Finding the thickness of a film with (100) faces at which YClO (P4/nmm) reaches a wanted electron affinity

The task is to find the thickness of a film with (100) faces that brings the electron affinity of YClO (P4/nmm) to 1.848 eV within 0.003 eV. I use r2SCAN in GPAW 26.7.0 for each run. Only the following settings can be computed: 3.9, 5.8, 7.7 and 9.7 Å.

I start at 3.9 Å, which gives 1.856 eV. Starting from the extreme setting gave a value that is too high, so I move inward to 5.8 Å. The result is 1.849 eV. This satisfies the tolerance, so no further run is needed.